The target is a density of 5.14 g/cm³, within 0.20 g/cm³, among 11 crystals of space group P2_1/m that contain copper. Each candidate is calculated separately with PBEsol in VASP.

For all candidates the mean atomic mass is known beforehand:

```
candidate	mean atomic mass (u)
CuAg5Sn2	105.0
In2CuSn	103.0
Al4CuRu	45.4
Ti2AlCu	46.6
CuAg2Sn	99.5
MgCuO2	30.0
CuSnO2	53.6
Cu2SO	43.8
Al2CuAu	78.6
CuPd2Sn	98.8
NiCu2Ag	73.4
```

Earlier results for crystals of space group P2_1/m that contain copper show that those with a higher mean atomic mass mostly have a higher density. This guides the choice.

The first result, for CuAg2Sn, is 9.85 g/cm³. The value is too high, so Cu2SO is tried next for its lower mean atomic mass of 43.8 u. It gives 6.44 g/cm³. This is above the target. A candidate with a lower mean atomic mass should help, and MgCuO2 has one, at 30.0 u. Its result is 5.03 g/cm³. This crystal is the one looked for, found after three runs.